One at a time, 10 crystals that contain aluminium are calculated with PET-OMAD-S in UPET until one shows a Young's modulus of 154 GPa, within 9 GPa. For each candidate, earlier calculations give the mean nearest-neighbour distance shown in the table.

```
candidate,mean nearest-neighbour distance (Å)
Al3Ga2SbAs2P2 (Cm),2.415
Sc2AlInN4 (C2/m),2.155
AlGa2Bi3 (P-3m1),2.974
Ta6AlPt (Pm-3),2.638
Ti4Al3Mo (Cm),2.699
Al2In2SbAs2P (Amm2),2.503
Sc2AlGa (P4/mmm),2.881
Al2GaInSb4 (Pmm2),2.673
Al7InSb3As2P3 (Pm),2.448
AlN (rock salt),2.024
```

Earlier results for crystals that contain aluminium show that those with a larger mean nearest-neighbour distance mostly have a lower Young's modulus, which guides the choice among these candidates.

Calculated first, Sc2AlGa gives 103 GPa. Next, because the value is too low, comes Ti4Al3Mo, whose mean nearest-neighbour distance of 2.699 Å is smaller. Its result is 149 GPa. The crystal thus meets the target within the tolerance, and the search ended.